Using the unnamed code with PBEsol, we search for the strain along [0001] under uniaxial stress giving ReB2 (P6_3/mmc) a volume per atom of 9.010 Å³, within 0.006 Å³. Any run has to use one of -1, -0.5, 0, +0.5 and +1 %.

First, at 0 %: 8.990 Å³.

The value so far is too low. Since stretching a crystal usually gives it more volume, the next run uses +0.5 %, which gives 9.022 Å³. Among the available settings, none meets 9.010 Å³ within the tolerance. The two neighbours 0 % and +0.5 % enclose it, with +0.5 % closest at 9.022 Å³. Linear interpolation between their results gives about +0.31 %.